Here we search for the thickness of a film with (001) faces that gives HfO2 (I4_1/amd) an electron affinity of 2.011 eV, within 0.020 eV, using PBEsol in GPAW. The choice is limited to 5.2, 7.8, 10.5 and 13.1 Å, the only settings at which runs can be made.

A first run at 10.5 Å gives 2.402 eV. Too high. To learn which way to move, we run a second time at 13.1 Å and get 2.455 eV.

The value moved the wrong way. On the other side, at 7.8 Å, it is 2.280 eV. Right direction, but not far enough. The next run, at 5.2 Å, gives 2.003 eV. That is close enough to 2.011 eV, so we stop.